Here we search among 10 crystals of space group Cm for a crystal with a formation energy of −0.6865 eV/atom, give or take 0.1000 eV/atom. Each candidate is calculated separately with r2SCAN+D3(BJ)-ATM in the unnamed code.

The table below lists the volume per atom of all candidates, taken from calculations done earlier.

| candidate | volume per atom (Å³) |
|---|---|
| Al2SiGeO7 | 10.368 |
| In7AsP6 | 25.845 |
| Cs4GeSnICl11 | 31.828 |
| Hg3SeS2 | 26.843 |
| AlGaIn4As6 | 26.137 |
| Ga4Se3S | 23.978 |
| Ga4TeSe2S | 25.459 |
| AlIn5Sb4As2 | 31.409 |
| AlGaIn2Sb3As | 29.961 |
| ZrHfTi2O8 | 13.204 |

Earlier results for crystals of space group Cm show that those with a larger volume per atom mostly have a higher formation energy as well, and we can use this to guide our choice.

The first candidate is AlIn5Sb4As2, and the calculation gives a formation energy of −0.2578 eV/atom.

The result is too high. Following our rule, we turn to AlGaIn2Sb3As, which has a smaller volume per atom of 29.961 Å³, and obtain −0.2601 eV/atom.

Since the result is too high, the next candidate should have a smaller volume per atom. Hg3SeS2, at 26.843 Å³, gives −0.2544 eV/atom.

With Hg3SeS2, the value went the wrong way, so the volume per atom cannot be the only thing that counts. The search goes on. Since the result is too high, the next candidate should have a smaller volume per atom. Ga4TeSe2S, at 25.459 Å³, gives −0.6236 eV/atom.

Since this result falls within the tolerance, we have found the crystal that matches −0.6865 eV/atom, after four runs.